**Tuning the density of ScInN2 (P4/mmm) by biaxial strain in the (001) plane**

This search seeks the biaxial strain in the (001) plane for which ScInN2 (P4/mmm) has a density of 6.393 g/cm³, with a tolerance of 0.010 g/cm³. Each run is a PET-OMat-S calculation performed in UPET 0.3.1. Within this study, a crystal can be evaluated at -3, -2, -1 and 0 % only.

The initial setting is -2 %. This gives 6.466 g/cm³.

The result up to this point is too high. Given that stretching a crystal usually lowers its density, the setting -1 % is examined next. It gives 6.395 g/cm³. This is within the tolerance around the target, and no further runs are needed. The search required two runs in total.